The question addressed here was at which biaxial strain in the (10-10) plane the minimum optical phonon frequency of Mo2C (CdI2 type) would equal 186 cm⁻¹ to within 1 cm⁻¹. It was answered with r2SCAN calculations in VASP 6.6.1. The grid of settings comprised -0.75, 0, +0.75 and +1.5 % only.

A first calculation was made at 0 % and gave 192 cm⁻¹.

A second run was needed to determine the direction, because the value was too high. At +0.75 % it gave 185 cm⁻¹.

The value was within the tolerance, and the search was complete after two runs.